# Search over strain along [1-100] under uniaxial stress for a target density in Mg3Cd5 (P3m1)

We asked at which strain along [1-100] under uniaxial stress the density of Mg3Cd5 (P3m1) reaches 6.30 g/cm³, to within 0.01 g/cm³, and answered this with PBEsol calculations in VASP. Only the settings -3, -1.5, 0, +1.5 and +3 % are accessible in these calculations.

A first run at 0 % gives 6.26 g/cm³. Our value is too low. We know that stretching a crystal usually lowers its density, so the next setting to try is -1.5 %, and it yields 6.27 g/cm³. The last step went in the right direction but not far enough, so the next run goes further, to -3 %. It gives 6.30 g/cm³. This is within the tolerance, so the search is complete.